Finding the right strain along [001] under uniaxial stress for a target maximum atomic spin moment of Ti2V2Mn2FeCo (P4mm)

The question here: at what strain along [001] under uniaxial stress does the maximum atomic spin moment of Ti2V2Mn2FeCo (P4mm) reach 0.47 μB, within 0.01 μB? We answer it with PBEsol calculations in VASP. Keep in mind that the runs are limited to -2, -1, 0, +1 and +2 %.

Starting at 0 %, we obtain 0.55 μB. This lies above the target. To see which way the value moves, we run at +1 % as well and get 0.57 μB. That step went the wrong way, so we try -1 %, on the other side. It gives 0.52 μB. A straight line through the last two runs reaches the target at about -3.0 %. The nearest available setting is -2 %, and it gives 0.47 μB. This is within the tolerance, and no further runs are needed.

Putting it all together, the runs appear below in the sequence they were carried out.

| strain (%) | max. spin moment of an atom (μB) |
|---|---|
| 0 | 0.55 |
| 1 | 0.57 |
| -1 | 0.52 |
| -2 | 0.47 |